Which of the 10 crystals that contain molybdenum has a density of 8.2 g/cm³? A result within 0.2 g/cm³ is accepted, and the density is obtained for each candidate separately from PET-OMat-S calculations in UPET. Below, each candidate is listed together with its known mean atomic mass.

| candidate | mean atomic mass (u) |
|---|---|
| NbCrMo2C2 (P3m1) | 60.1 |
| W2MoO9 (P-3m1) | 50.6 |
| WMoTeO9 (P-3m1) | 45.9 |
| MgCd2MoO6 (I4/m) | 44.1 |
| ZrNb2MoO8 (Pmm2) | 41.7 |
| Mn2Mo (P6_3/mmc) | 68.6 |
| RuMo (WC type) | 98.5 |
| CaMoO3 (cubic perovskite) | 36.8 |
| TiIrWMo (F-43m) | 130.0 |
| TiAl4Ag2Mo (P4/mmm) | 58.4 |

Earlier results for crystals that contain molybdenum show that those with a higher mean atomic mass mostly have a higher density. This is used to guide the choice of the next candidate.

The first candidate chosen is ZrNb2MoO8. Its density is calculated as 6.4 g/cm³. The value lies below the target. A candidate with a higher mean atomic mass is therefore needed, and NbCrMo2C2, with 60.1 u, is calculated, giving 8.1 g/cm³. The search is concluded here, as this crystal gives the required value.